Calculations with PBEsol in GPAW 26.7.0 were run on one candidate at a time to find which of 15 crystals that contain lead had a formation energy of -1.806 eV/atom, within 0.100 eV/atom. The candidates and their known mean atomic mass were as follows.

| candidate | mean atomic mass (u) |
|---|---|
| ZrCo2PbO6 (P4/mmm) | 51.2 |
| Ag4SiGePb2S8 (C2) | 75.2 |
| ScPbO3 (cubic perovskite) | 60.0 |
| PbS (NiAs type) | 119.6 |
| Zn3Pb3Te5Se (P3m1) | 127.9 |
| CdFePtPb (P4mm) | 142.6 |
| CaLiPb (P-6m2) | 84.7 |
| Ge7Sn3Pb2 (Cm) | 106.6 |
| ZrAl2PbO6 (Imm2) | 44.8 |
| BaPb3S4O12 (Pm) | 54.0 |
| Mg2PbPBr3 (P4/mmm) | 75.2 |
| Sn2Pb8Te5Se5 (Cm) | 146.4 |
| ZrRuPb2O6 (I4/m) | 70.3 |
| TiSnPb2O6 (I4mm) | 67.7 |
| SrHf2PbO6 (I-42m) | 74.8 |

In earlier results for crystals that contain lead, a higher formation energy was mostly found where the mean atomic mass was higher. This trend guided the search.

1. Starting with Sn2Pb8Te5Se5, the result was -0.415 eV/atom.
2. Being too high, the value called for a crystal with a lower mean atomic mass. CaLiPb, at 84.7 u, was chosen and gave -0.521 eV/atom.
3. Since the last result exceeded the target, ZrAl2PbO6 was tried next, as its mean atomic mass of 44.8 u was lower. It gave -2.656 eV/atom.
4. The last two results, joined by a straight line, suggested a mean atomic mass of about 60.7 u. The next run was therefore for ScPbO3, at 60.0 u, and gave -1.975 eV/atom.
5. A straight line through the last two results put the target at a mean atomic mass of about 63.8 u. Of the remaining candidates, TiSnPb2O6 came nearest, with 67.7 u, and it gave -1.904 eV/atom.

Its result lay close enough to the target of -1.806 eV/atom, so this was the crystal that was looked for.